The question is this. At which biaxial strain in the (010) plane does the strain normal to the plane of AlInSbN (Cm) reach 0.8 %, within 0.1 %? We answer it with calculations using PET-MAD-S 1.6 in UPET. The available settings are limited to -2, -1, +1 and +2 %. Other settings cannot be computed.

Our first run is at +1 %. It yields -0.4 %. Here the result is too low. Since a crystal that is stretched in a plane usually gets thinner across it, we can tell where to look rather than guess. The next run uses -2 %, and it yields 1.2 %. Drawing a straight line through the last two results, we expect the target near -1.3 %. We run at -1 %, the closest setting available, and obtain 0.6 %. We have now tried -2 % and -1 %, which sit next to each other among the settings. Their results lie on either side of 0.8 %, but neither is close enough. The best we can report is -1 %, with 0.6 %. A straight line between the two points meets the target at roughly -1.3 %.

The following table sums up the runs. They are listed in the same order as they were performed.

| strain (%) | normal strain (%) |
|---|---|
| 1 | -0.4 |
| -2 | 1.2 |
| -1 | 0.6 |